Target: a lattice parameter a of 16.370 Å within 0.020 Å for CsKCr4As4 (C2/m). Variable: pressure. Calculations: PBE, SIESTA 5.4.2. The admissible settings are 0, 1, 2, 3 and 4 GPa, and no others.

At 0 GPa, the first run gives 16.733 Å. It is known that pressure usually shortens the lattice parameters. With the value too high, the search moves to 1 GPa, which gives 16.600 Å. Estimate (straight line, last two runs): 2.7 GPa. Available setting closest to it: 3 GPa, with 16.368 Å. This is within the tolerance, and the search ends.